The volume per atom of CaMg2N2 (P-3m1) is to be brought to 12.651 Å³, within 0.020 Å³, by a suitable choice of biaxial strain in the (0001) plane. The calculations use PET-OMat-S+D3(BJ) in UPET. For this question the available settings are -2.4, -1.6, -0.8 and 0 %. No other values can be computed.

The first run, at 0 %, gives 12.920 Å³. Here the value is too high, and stretching a crystal usually gives it more volume. This points to -1.6 % as the next setting, which yields 12.640 Å³. The target, 12.651 Å³, is reached within the tolerance, so the search ends. By interpolation between the runs, the setting for exactly 12.651 Å³ is about -1.537 %.